The biaxial strain in the (0001) plane required for a target mean nearest-neighbour distance of PbSbAsO6 (P-31c)

For PbSbAsO6 (P-31c), the biaxial strain in the (0001) plane is sought at which the mean nearest-neighbour distance comes to 1.9655 Å within 0.0020 Å. The runs use PBEsol in VASP. Calculations are available only at the following settings: -2.4, -1.2, 0, +1.2 and +2.4 %.

At 0 %, the first run yields 1.9565 Å. The result is too low, and because stretching a crystal usually moves its atoms apart, the next setting is +1.2 %. It yields 1.9654 Å. With 1.9654 Å at +1.2 %, the target of 1.9655 Å is met after two runs.